Picking a candidate from crystals of space group P3m1 that contain nitrogen with a given mean nearest-neighbour distance

Out of 15 crystals of space group P3m1 that contain nitrogen, the goal is one with a mean nearest-neighbour distance of 2.13 Å, within 0.02 Å. Candidates are calculated one after another with PBE+D3 in CP2K 2026.2.

For each candidate the mean atomic mass is already available:

```
candidate,mean atomic mass (u)
InBPN,43
GaAlN2,31
ZnSiN2,30
GaInAsN,68
ZnGeN2,42
ZnSnN2,53
In2AsN,80
Al2In4Sb3N3,77
AlGaInN3,42
Ga2AsN,57
AlBN2,16
AlGa5PN5,40
Ga2InSbN2,67
GaIn2N3,57
AlBPN,21
```

What helps in picking candidates is that, for crystals of space group P3m1 that contain nitrogen, earlier results mostly pair a higher mean atomic mass with a larger mean nearest-neighbour distance.

1. I started with ZnSiN2, which gives 1.79 Å.
2. To bring the value up, the next candidate needs a higher mean atomic mass. That is Ga2InSbN2, with 67 u, which gives 2.14 Å.

So this crystal is the one, found after two runs.